At which biaxial strain in the (010) plane does the volume per atom of TaNbP2 (Imm2) reach 16.253 Å³, within 0.040 Å³? We answer this with calculations using SevenNet-0 in SevenNet. The available settings are -2.4, -1.2, 0, +1.2 and +2.4 %, and runs can only be done at these values.

For a start, we try 0 %, which gives 16.073 Å³. So far the value is too low. Here some physics helps: stretching a crystal usually gives it more volume. Following that, we try +1.2 % and get 16.260 Å³. We have hit the target of 16.253 Å³ closely enough, so no more runs are needed. In total the search took two runs.